The aim here is to find the biaxial strain in the (001) plane at which the mean nearest-neighbour distance of BaZrTe6 (Amm2) reaches 3.1012 Å, within 0.0020 Å. Calculations with PBE+D3(BJ) in VASP provide the answer. Runs are available at -0.75, 0, +0.75 and +1.5 % and at no other settings.

The first run, at 0 %, gives 3.0878 Å. So far the result is too low. Physics offers a guide here: stretching a crystal usually moves its atoms apart. Following that hint, the next run uses +1.5 % and yields 3.1132 Å. Fitting a straight line to the last two points puts the target near +0.79 %. At +0.75 %, the nearest setting available, the result is 3.1025 Å. That falls inside the tolerance, which brings the search to a close.